Finding the biaxial strain in the (0001) plane at which Sc2AlGaO6 (R3) reaches a target band gap

I search for the biaxial strain in the (0001) plane that brings the band gap of Sc2AlGaO6 (R3) to 3.885 eV ± 0.050 eV, calculating with PBE in Quantum ESPRESSO. The settings I can compute are limited to 0, +1.2, +2.4 and +3.6 %.

Run one, at 0 %: 4.536 eV. My first run used the setting at one end of the range, and its result came out too high. That leaves only settings on one side, so I ran +2.4 % next, which gives 3.996 eV. The value moved the right way but stopped short, so I try +3.6 %, further along. It gives 3.725 eV. Outcome: no suitable setting. +2.4 % and +3.6 % are neighbouring settings whose results enclose 3.885 eV, but each misses the tolerance. Best of the two is +2.4 % (3.996 eV). By linear interpolation the target would be met at about +2.9 %.